The aim is to find the share of Ga replaced by Al at which Ga2O3 (C2/m) has a lattice parameter c of 5.83 Å, within 0.01 Å. Each run is a PBE calculation in the unnamed code. The search is limited to the settings 0, 25, 50, 75 and 100 %, since runs are possible there and nowhere else.

At 100 %, the first value is 5.67 Å. The first result, from a setting at the edge of the range, falls short of the target. What is left lies on one side of that setting. The run with 50 % follows, and its result is 5.76 Å. A straight line through the last two points crosses the target at about 11 %. Of the available settings, 0 % is nearest. It gives 5.88 Å. Drawing a straight line through the last two results puts the target near 21 %. The next run is at 25 %, the nearest setting available, and gives 5.83 Å. This is within the tolerance. The search is complete.